Which of 12 films that contain germanium has a density of states near the Fermi level of 0.66 states/eV per atom, within 0.01 states/eV per atom? The density of states near the Fermi level is calculated with PBE in CP2K, one candidate at a time.

Each candidate's mean nearest-neighbour distance is already known from earlier calculations, as listed below.

```
candidate        crystal structure                    film  mean nearest-neighbour distance (Å)
TiGeSb(100)                      –  7 Å, Sb at the surface                                2.704
PdPtGe2(010)                Pmn2_1                  11.6 Å                                2.531
NiRuGe2(100)                  P2_1                   9.4 Å                                2.440
NiPdGe2(100)                Pmn2_1                   5.3 Å                                2.401
W2Si3Ge(010)                  Amm2                   6.9 Å                                2.540
AlMoGe(001)                      –  8 Å, Al at the surface                                2.653
WSiGe(100)                    C2/m                  16.0 Å                                2.634
HfTiSi3Ge(100)                   –  9 Å, Ge at the surface                                2.578
Ni2SiGe(010)                P2_1/m                   3.4 Å                                2.258
TiGe2(001)                    Fddd                  10.9 Å                                2.646
GeSb2Te4(10-11)               R-3m                   7.5 Å                                2.867
LaPtGe(110)                 I4_1md                   4.6 Å                                2.609
```

The choice is guided by earlier results for films that contain germanium: where the mean nearest-neighbour distance is larger, the density of states near the Fermi level is mostly higher as well.

Starting with NiRuGe2(100) gives 0.57 states/eV per atom. Below the target. W2Si3Ge(010) has a larger mean nearest-neighbour distance, 2.540 Å, and gives 0.63 states/eV per atom. By a straight line through the two latest results, the target lies near a mean nearest-neighbour distance of 2.590 Å. HfTiSi3Ge(100), at 2.578 Å, is nearest and gives 0.49 states/eV per atom. Contrary to the guide, HfTiSi3Ge(100) moves the result away from the target. Other factors besides the mean nearest-neighbour distance matter here. The search continues. Since the value is too low, GeSb2Te4(10-11) is tried next for its larger mean nearest-neighbour distance of 2.867 Å. It gives 0.66 states/eV per atom. A match. Search finished after four runs.